Using PBEsol in SIESTA 5.4.2, we calculate the density of one candidate at a time, looking among 9 crystals of space group Ima2 for one that gives 5.75 g/cm³ within 0.07 g/cm³. We already have the mean atomic mass for all the candidates, as listed here.

| candidate | mean atomic mass (u) |
|---|---|
| AlGa2InAsP3 | 56.1 |
| AlInSbAs | 84.6 |
| MgSnAs2 | 73.2 |
| SiGeC | 37.6 |
| MgSnSb2 | 96.6 |
| Ga2TeSe | 86.5 |
| MgZn2HgO4 | 52.5 |
| MgSnP2 | 51.2 |
| MgZn2HgSe2S2 | 72.2 |

Among crystals of space group Ima2, earlier results show that the density is mostly higher when the mean atomic mass is higher. This guides our choice of candidate. The first candidate is MgSnAs2, and its density comes out as 5.41 g/cm³. We are below the target, so we go to AlInSbAs, whose mean atomic mass of 84.6 u is higher. This gives 4.88 g/cm³. The result for AlInSbAs moved away from the target, against the rule of thumb. So the mean atomic mass is not all that counts, and we go on with the search. To bring the value up toward the target, we try MgSnSb2, with a higher mean atomic mass of 96.6 u. The result is 5.98 g/cm³. To bring the value down toward the target, we try Ga2TeSe, with a lower mean atomic mass of 86.5 u. The result is 5.74 g/cm³. This crystal matches the target closely enough, and the search is complete.